Target formation energy search across crystals of space group P4mm

Goal: find which of 12 crystals of space group P4mm has a formation energy of −0.62 eV/atom, within 0.10 eV/atom. We calculate the formation energy one candidate at a time with r2SCAN in the unnamed plane-wave code. For guidance we list the known mean atomic mass of each candidate:

```
candidate	mean atomic mass (u)
TaCuRhRu	112.12
Mg2ZnCuS4	38.22
ScNb3Al12	40.47
Hf3TiC2N2	79.42
Ta2CuRu	131.63
ScZr3Al12	40.15
TiTaRe2	150.31
BaSrTi2O6	41.67
InNi2Bi	110.30
TaAl3Ag2	79.61
TaAlCoPt	115.49
SrTi2PbO6	48.65
```

The choice follows a trend from earlier results: in crystals of space group P4mm, the mean atomic mass and formation energy mostly rise together, so a higher mean atomic mass points to a higher formation energy. Starting candidate Mg2ZnCuS4. Result: −1.01 eV/atom. That is too low, so we move to a crystal with a higher mean atomic mass: SrTi2PbO6, at 48.65 u. It gives −2.99 eV/atom. This does not fit the rule of thumb: SrTi2PbO6 lands further from the target. Other things besides the mean atomic mass matter, so we keep searching. We need a higher value and turn to Ta2CuRu, with a higher mean atomic mass of 131.63 u. It returns −0.15 eV/atom. We fit a straight line to the last two results and find a mean atomic mass of about 117.90 u. Among the rest, TaAlCoPt (115.49 u) is nearest. It gives −0.61 eV/atom. This is the crystal we want, and the search ends.